# Setting the density of NbWSi2Ge2 (Cm) through the choice of biaxial strain in the (001) plane

At which biaxial strain in the (001) plane does the density of NbWSi2Ge2 (Cm) come to 9.16 g/cm³, within 0.02 g/cm³? This is determined with PBEsol in GPAW 26.7.0. The accessible settings are limited to -2, -1, 0, +1 and +2 %.

The calculation at 0 % comes first and gives 9.03 g/cm³.

Because stretching a crystal usually lowers its density, a value that is too low calls for -2 %. This gives 9.27 g/cm³.

A straight line through the last two runs reaches the target at about -1.1 %. The nearest available setting, -1 %, gives 9.15 g/cm³.

The result matches the target of 9.16 g/cm³ within tolerance, and no further runs are needed.